The mean nearest-neighbour distance of crystals that contain tantalum compared with a target value

The task is to find, among 12 crystals that contain tantalum, one with a mean nearest-neighbour distance of 2.3491 Å, to within 0.0200 Å. Each candidate is calculated separately with PET-OMAD-S in UPET 0.3.1. For all candidates the mean atomic mass is known beforehand. The table below gives it.

\begin{tabular}{lr}
\hline
candidate & mean atomic mass (u) \\
\hline
Ta3Nb (P4/mmm) & 158.94 \\
ZrTa3Si2Ge2 (Fmmm) & 104.44 \\
Ta2SbPS2 (Cm) & 96.46 \\
TaNbSi (P3m1) & 100.65 \\
Hf2TaNbC4 (Imm2) & 84.86 \\
TaNbN2 (Amm2) & 75.47 \\
Ta12Si2GeSn (Fm-3) & 151.18 \\
TaNbCS (Imm2) & 79.48 \\
TaW6Mo (R-3m) & 172.49 \\
TaZnCdN3 (C2/m) & 66.79 \\
Ti2TaNbSi8 (Amm2) & 49.52 \\
TaCu (CsCl type) & 122.25 \\
\hline
\end{tabular}

To choose among the candidates, we use what earlier results for crystals that contain tantalum show: a higher mean atomic mass mostly comes with a larger mean nearest-neighbour distance.

The first candidate is TaCu, with a mean nearest-neighbour distance of 2.6677 Å.

Since the result lies above the target, we turn to a crystal with a lower mean atomic mass. This is TaZnCdN3, at 66.79 u, and it gives 2.1062 Å.

The last two points, on a straight line, reach the target at a mean atomic mass near 90.78 u. The nearest candidate still untried is Ta2SbPS2 (96.46 u), which gives 2.4836 Å.

A straight line through the last two results puts the target at a mean atomic mass of about 85.89 u. Of the candidates left, Hf2TaNbC4 comes nearest (84.86 u), and it gives 2.2417 Å.

After four runs, the search ends without a match. The results so far and the rule that guided the search place the wanted crystal at a mean atomic mass between 84.86 u and 96.46 u, yet none of the untried candidates falls in that range. The closest result was that of Hf2TaNbC4, at 2.2417 Å.